## Finding the pressure that gives SiGeO4 (Fmmm) a target lattice parameter b

Search for SiGeO4 (Fmmm): at what pressure is the lattice parameter b equal to 12.90 Å, within 0.03 Å? Each run is a MACE-MPA-0 calculation in MACE. Runs are available only at 0, 3, 6 and 12 GPa.

First run: 0 GPa, giving 12.96 Å. So far the value is too high. The search moves to 6 GPa because pressure usually shortens the lattice parameters. Result: 12.68 Å. The target lies between the results at 0 GPa and 6 GPa. So the next run is at 3 GPa, between them. It gives 12.81 Å. The search ends without a match. 0 GPa and 3 GPa are neighbours, and 12.90 Å falls between their results. Neither is close enough. Closest: 0 GPa at 12.96 Å. Linear interpolation puts the target near 1.2 GPa.